Runs with PBE in VASP determine at which biaxial strain in the (001) plane the volume per atom of Pt2Ir2Si3Ge (Pm) comes to 15.303 Å³, within 0.020 Å³. No settings other than -1, 0, +1 and +2 % are available for runs.

The search starts at +2 %, with a result of 15.636 Å³. The value so far is too high. Since stretching a crystal usually gives it more volume, the next run uses +1 %, which gives 15.469 Å³. The last two runs, joined by a straight line, put the target at about 0.0 %. The run at 0 %, nearest available, gives 15.302 Å³. The result is within the tolerance, and the search stops.

All runs described above are listed below in the order in which they were made.

| strain (%) | volume per atom (Å³) |
|---|---|
| 2 | 15.636 |
| 1 | 15.469 |
| 0 | 15.302 |